We ask at which biaxial strain in the (110) plane the mean nearest-neighbour distance of MgZnGa4O8 (F-43m) reaches 2.006 Å, within 0.002 Å. We answer this with SevenNet-l3i5 calculations in SevenNet 0.13.0. Calculations are available only at -2.4, -1.2, 0, +1.2 and +2.4 %.

At +2.4 %, the first calculation yields 2.020 Å. The result to date is too high. The next step follows from the fact that stretching a crystal usually moves its atoms apart. Setting 0 % gives 2.005 Å. With this result inside the tolerance, the search stops.